### Finding a target band gap among crystals that contain zirconium

Which of 11 crystals that contain zirconium has a band gap of 1.32 eV, within 0.08 eV? We calculate the band gap with vdW-DF-cx in SIESTA 5.4.2, one candidate at a time.

The next table collects the mean nearest-neighbour distance for each candidate, as found in earlier calculations.

| candidate | structure | mean nearest-neighbour distance (Å) |
|---|---|---|
| ZrHf5N6 | P2/m | 2.250 |
| Li4ZrTiO6 | C2 | 2.022 |
| ZrHf2S6 | R-3 | 2.539 |
| ZrSiO4 | Cmmm | 1.864 |
| Rb2Zr2Au2PN3 | Fmm2 | 2.236 |
| Zr2HfAl2N5 | R-3m | 2.145 |
| Zr3Au | Pm-3n | 2.813 |
| ZrHfS4 | P2_1/m | 2.560 |
| ZrSnPb2O6 | Pmm2 | 2.153 |
| ZrOs | CsCl type | 2.819 |
| ZrTaSi2Ge2 | C2 | 2.643 |

Among crystals that contain zirconium, a larger mean nearest-neighbour distance mostly goes with a smaller band gap, according to earlier results. This guides our next pick.

First we calculate ZrHfS4, which gives a band gap of 0.85 eV. The value is too low. Next comes ZrHf2S6, whose mean nearest-neighbour distance of 2.539 Å is smaller, and it gives 0.67 eV. The value for ZrHf2S6 departs from the target, against expectation. We keep in mind that the mean nearest-neighbour distance is only a guide, and go on. We need a higher value, so we choose ZrHf5N6, with a smaller mean nearest-neighbour distance of 2.250 Å. Its result is 0.00 eV. The result for ZrHf5N6 moves away from the target, against the rule of thumb, so the mean nearest-neighbour distance does not decide everything. Since the value lies below the target, we move to a smaller mean nearest-neighbour distance and take ZrSiO4, at 1.864 Å. It yields 1.33 eV. So this is the crystal we want. The search takes four runs in total.